The task is to find a crystal with a volume per atom of 17.27 Å³, within 0.30 Å³, among 8 crystals that contain oxygen. Each candidate is calculated separately with PBEsol in VASP 6.6.1. For each candidate, the mean atomic mass is known in advance, as listed below.

| candidate | structure | mean atomic mass (u) |
|---|---|---|
| LiVO3 | R-3 | 21 |
| Al4AgAu3O8 | Imm2 | 58 |
| Zr2GeO6 | C222 | 39 |
| KAuO2 | P2_1/c | 67 |
| Eu2ZrTiO6 | P4/mmm | 54 |
| Ba3NbRhO7 | I4mm | 60 |
| La3ScAl4O12 | Im-3m | 38 |
| Ba2NbBiO6 | Pmm2 | 67 |

For crystals that contain oxygen, previous results link the two properties. A higher mean atomic mass usually comes with a larger volume per atom. This guides the choice.

We begin with Al4AgAu3O8, which gives 11.04 Å³. Since the value is too low, the next candidate should have a higher mean atomic mass. For Ba2NbBiO6 (67 u), the result is 17.38 Å³. This meets the target of 17.27 Å³ within the tolerance. The crystal sought has been found after two runs.